### Setting the mean nearest-neighbour distance of ReSnSeS3 (P3m1) by variation of pressure

At which pressure does the mean nearest-neighbour distance of ReSnSeS3 (P3m1) reach 2.5411 Å, within 0.0004 Å? This is determined by calculations with rVV10 in VASP. The available settings are limited to 0, 0.5, 1 and 1.5 GPa.

At 0 GPa, 2.5497 Å is obtained. The value so far is too high. Since pressure usually brings the atoms closer together, the next setting was taken on the side this indicates: 1 GPa, which gave 2.5442 Å. The last two runs, joined by a straight line, put the target near 1.56 GPa. At 1.5 GPa, the nearest available setting, 2.5413 Å is obtained. This falls within the tolerance, so no further settings were tried.